For W3MoSe7S (P3m1), the biaxial strain in the (0001) plane is sought at which the effective hole mass comes to 0.89 mₑ (within 0.01 mₑ). Calculations with rev-vdW-DF2 in Quantum ESPRESSO 7.5 were used for this. Calculations can be carried out at -1, 0, +1 and +2 % only.

The initial run was done at 0 % and yields 1.04 mₑ.

This is too high, and from one run the direction to go is not known, so a second run is made at +1 %. It gives 0.96 mₑ.

From a straight line through the two most recent results, the target should be met near +1.9 %. The run was made at +2 %, the nearest possible setting, giving 0.89 mₑ.

The target of 0.89 mₑ is thus met within tolerance, and the search stops here.